### Selecting from silicon vacancies in crystals that contain carbon by defect formation energy

Which of 13 silicon vacancies in crystals that contain carbon reaches a defect formation energy of 1.51 eV, within 0.30 eV? To answer this, the defect formation energy is computed with r2SCAN in the unnamed plane-wave code for one candidate at a time. The following table gives the outward shift of the neighbours of the candidates, taken from calculations made earlier.

| candidate | crystal structure | defect | mean outward shift of neighbours (Å) |
|---|---|---|---|
| Si5C | I-4m2 | Si vacancy (site 2 of 3), cell of 53 atoms | -0.31 |
| Si6GeSnC6 | R3m | Si vacancy (site 3 of 6), cell of 41 atoms | 0.37 |
| Si5Ge3SnC3 | Cm | Si vacancy (site 1 of 5), cell of 23 atoms | 0.17 |
| SnGeSiC | Pm | Si vacancy (next to 4 Ge), cell of 23 atoms | -0.50 |
| Nb10Si6C | P-31m | Si vacancy, cell of 33 atoms | -0.02 |
| Si2Pb3C | I-4m2 | Si vacancy, cell of 29 atoms | -0.35 |
| SiC | P6_3mc | Si vacancy (site 2 of 3), cell of 47 atoms | 0.27 |
| Si4GeSnC4 | I-4 | Si vacancy, cell of 39 atoms | 0.03 |
| Si9C | R3m | Si vacancy (site 6 of 9), cell of 39 atoms | -0.28 |
| Si3GeSn2C4 | P3m1 | Si vacancy (next to 4 C), cell of 39 atoms | 0.27 |
| Si4GeC3 | Amm2 | Si vacancy (next to 4 C), cell of 47 atoms | 0.38 |
| Si5C3 | P3m1 | Si vacancy (site 3 of 5), cell of 31 atoms | 0.04 |
| Si4GeC2 | R3m | Si vacancy (site 4 of 8), cell of 41 atoms | 0.01 |

The choice is guided by earlier results for silicon vacancies in crystals that contain carbon, where the defect formation energy is mostly higher when the outward shift of the neighbours is larger. Starting the search, the Si vacancy in Si6GeSnC6 is calculated first and gives 6.26 eV. With the last result too high, the Si vacancy in Nb10Si6C is chosen next for its smaller outward shift of the neighbours of -0.02 Å. Its calculation gives 3.47 eV. The linear estimate from the last two results is an outward shift of the neighbours of about -0.29 Å. Among those left, the Si vacancy in Si9C lies closest (-0.28 Å) and gives 3.24 eV. This is too high, so the next candidate should have a smaller outward shift of the neighbours. The choice is the Si vacancy in SnGeSiC, whose outward shift of the neighbours is -0.50 Å, and it gives 0.64 eV. From the last two points, a linear estimate suggests an outward shift of the neighbours of roughly -0.43 Å. The candidate nearest to this is the Si vacancy in Si2Pb3C, with -0.35 Å, and its result is -0.59 eV. For the Si vacancy in Si2Pb3C the value moved away from the target, which the rule of thumb did not predict. The outward shift of the neighbours therefore does not decide the outcome alone, and the search continues. With the last result too low, the Si vacancy in Si5C is chosen next for its larger outward shift of the neighbours of -0.31 Å. Its calculation gives 1.32 eV. This crystal is therefore the one the search was looking for, and the search ends after six runs.